**Finding the pressure that gives GaAlAs2 (P3m1) a target density**

Calculations with PBEsol in GPAW 26.7.0 are used to find the pressure at which GaAlAs2 (P3m1) has a density of 4.687 g/cm³, within 0.020 g/cm³. Runs are available only at the following settings: 0, 2, 4 and 8 GPa.

Starting at 2 GPa, the run returns 4.570 g/cm³.

The current value is too low. Since pressure raises the density, the next run uses 8 GPa, which gives 4.877 g/cm³.

Drawing a straight line through the last two results puts the target near 4.3 GPa. The next run uses 4 GPa and gives 4.680 g/cm³.

The result matches the target 4.687 g/cm³ within the tolerance, so no further runs are needed.

The following table records every run in the sequence in which it was carried out.

```
pressure (GPa),density (g/cm³)
2,4.570
8,4.877
4,4.680
```